**Adjusting the strain along [100] under uniaxial stress to obtain a chosen mean nearest-neighbour distance for TaNbAsP (Imm2)**

The question addressed by these PET-MAD-S 1.6 calculations in UPET 0.3.1 is at which strain along [100] under uniaxial stress the mean nearest-neighbour distance of TaNbAsP (Imm2) equals 2.535 Å, within a tolerance of 0.002 Å. Runs can be performed at -3, -1.5, 0, +1.5 and +3 %, and at no settings in between.

The search begins at 0 %, with a result of 2.550 Å. At this point the result is too high. It is known that stretching a crystal usually moves its atoms apart. This points the search toward -1.5 %, where the value is 2.542 Å. According to a straight line through the previous two runs, the target lies at about -2.8 %. At -3 %, the setting closest to this, the calculation gives 2.534 Å. The result lies within the tolerance, and the search is complete after three runs.

All runs are collected in the following table in the order in which they were carried out.

| strain (%) | mean nearest-neighbour distance (Å) |
|---|---|
| 0 | 2.550 |
| -1.5 | 2.542 |
| -3 | 2.534 |